Which of 10 crystals of space group P4/mmm has a mean nearest-neighbour distance of 2.2118 Å, to within 0.0200 Å? The mean nearest-neighbour distance is obtained candidate by candidate from PBEsol calculations in VASP.

The mean atomic mass of each candidate is already known and is listed below.

| candidate | mean atomic mass (u) |
|---|---|
| Zn2AgH3O | 36.8 |
| Mn3GaCo4 | 58.8 |
| Fe2CoRu | 67.9 |
| Sc2CN | 29.0 |
| RbLiI2 | 86.6 |
| CaMoSO2 | 40.0 |
| HfNbPb2O6 | 78.2 |
| Fe2CoRh | 68.4 |
| ZnTlPt2 | 165.0 |
| Ba2Ca2HgPd3O8 | 62.7 |

In earlier work on crystals of space group P4/mmm, crystals with a higher mean atomic mass were mostly found to have a larger mean nearest-neighbour distance. The search uses this tendency to select candidates.

For the first candidate, Mn3GaCo4, the calculation gives 2.4216 Å.

The value lies above the target. The search therefore moves to CaMoSO2, with a lower mean atomic mass of 40.0 u, and obtains 2.2080 Å.

This crystal thus meets the target of 2.2118 Å within the tolerance and ends the search after two runs.